**Finding the biaxial strain in the (001) plane that gives Sr4CuAgO8 (C2/m) a chosen mean nearest-neighbour distance**

At which biaxial strain in the (001) plane does the mean nearest-neighbour distance of Sr4CuAgO8 (C2/m) reach 2.084 Å, to within 0.003 Å? Calculations with MACE-MPA-0 in MACE 0.3.16 are used to find out. Only the settings -4.5, -3, -1.5 and 0 % are available for calculation.

A first calculation at 0 % yields 2.124 Å. As things stand the result is too high. We know that stretching a crystal usually moves its atoms apart, and this points towards -1.5 %. That setting gives 2.104 Å. Drawing a straight line through the last two results, we expect the target at about -3.0 %. The nearest setting we can use is -3 %. It gives 2.085 Å. The value lies inside the tolerance, so the search finishes with three runs.